**A survey of crystals that contain aluminium for a chosen Debye temperature**

The aim is to identify one of 10 crystals that contain aluminium with a Debye temperature of 347.8 K, accurate to 20.0 K, and PET-OMat-S calculations in UPET are carried out candidate by candidate.

Previous calculations have established the volume per atom for each candidate, and the table that follows gathers these results.

```
candidate             volume per atom (Å³)
AlInBAs3 (Cm)                         21.6
Al8P3N5 (P3m1)                        13.8
YAl3Ag2 (P6/mmm)                      19.3
Sc6Al3Ga2InN12 (P-1)                  10.6
AlGa3Au2P6 (Cm)                       20.9
NbAl3Mo4 (P4/mmm)                     15.9
Al8Co3Ru5 (Pmmm)                      12.9
Al4PN3 (Pm)                           12.7
Al3Ga3AsP5 (P1)                       21.3
Al5Cu5Ru2 (R3)                        13.5
```

Since earlier results for crystals that contain aluminium show that those with a larger volume per atom mostly have a lower Debye temperature, the volume per atom of each candidate offered a guide to where its Debye temperature would lie. The first calculation, for Al4PN3, returns 766.8 K. Too high a result leads next to AlInBAs3, whose volume per atom of 21.6 Å³ is larger, and the calculation gives 349.1 K. As this result meets the target within the tolerance, this crystal is the one being looked for, and the search was complete after two runs.